Finding the biaxial strain in the (001) plane at which NiRuGe2 (P2_1/m) reaches a given volume per atom

A value of the biaxial strain in the (001) plane is looked for at which the volume per atom of NiRuGe2 (P2_1/m) lies within 0.030 Å³ of 13.987 Å³. The calculations are done in VASP with LDA. The choice of settings is limited, since a run can be set up only at -2.4, -1.2, 0, +1.2 and +2.4 %.

The search is started at 0 %, where 13.710 Å³ is obtained.

The result obtained so far is too low. This can be corrected by using the fact that stretching a crystal usually gives it more volume. On that basis +2.4 % is chosen, giving 14.003 Å³. This meets the target: at +2.4 %, a value of 14.003 Å³ is obtained.